At what strain along [100] under uniaxial stress does the transverse strain of ZrHf3O8 (Amm2) reach −0.29 %, to within 0.06 %? Calculations with optB88-vdW in CP2K 2026.2 answer the question. The choice is limited, as the calculations can be carried out only at -1.6, -0.8, +0.8 and +1.6 %.

Starting at −0.8 %, we obtain 0.28 %. So far the value is too high. Since a crystal that is stretched in one direction usually shrinks across it, the next setting to try is +0.8 %, which gives −0.27 %. That lies within the tolerance, and no further runs are needed.